**Searching crystals that contain carbon for a target density of states near the Fermi level**

The aim is to find, among 11 crystals that contain carbon, a crystal whose density of states near the Fermi level is 0.441 states/eV per atom within 0.020 states/eV per atom. We use AM05 in SIESTA 5.4.2 and calculate one candidate at a time. All calculations start from structures relaxed with PBE. The mean atomic mass is already known for every candidate and is listed below.

```
candidate,mean atomic mass (u)
Co2SeC (Pmn2_1),52.21
CrTeC (Pmn2_1),63.87
Ti3AlC (Pm-3m),36.52
CrWCN (R3m),65.46
Ta2C (CdI2 type),124.64
MgNi3C (Pm-3m),42.48
CrMoCN (R3m),43.49
NbWC2 (R-3m),75.19
NbSiC2 (R3m),36.25
V2C (CdI2 type),37.96
TiNbC2 (R-3m),41.20
```

For crystals that contain carbon, earlier results suggest that as the mean atomic mass rises, the density of states near the Fermi level tends to fall. That helps in choosing which candidate to try. The search begins with Ta2C. Its calculated density of states near the Fermi level is 0.234 states/eV per atom. This is too low, so we go to a crystal with a lower mean atomic mass: NbWC2, whose mean atomic mass is 75.19 u. It gives 0.428 states/eV per atom. The search ends with NbWC2, which gives 0.428 states/eV per atom. This took two runs.